The aim is to find the pressure at which the lattice parameter a of TaNbO4 (Cmmm) reaches 6.925 Å, within 0.004 Å. Calculations with PBEsol in GPAW answer this. Runs could be carried out at 0, 3, 6 and 9 GPa and at no other setting.

A first calculation is made at 0 GPa. It yields 6.972 Å. The value obtained so far was too high. It is known that pressure usually shortens the lattice parameters. The next run therefore used 3 GPa, on the side this points to. It gave 6.948 Å. The last two runs suggest, by a linear estimate, a setting of about 5.9 GPa. The closest available one is 6 GPa. It gives 6.924 Å. With this result, the target of 6.925 Å is met within the tolerance. The search is complete.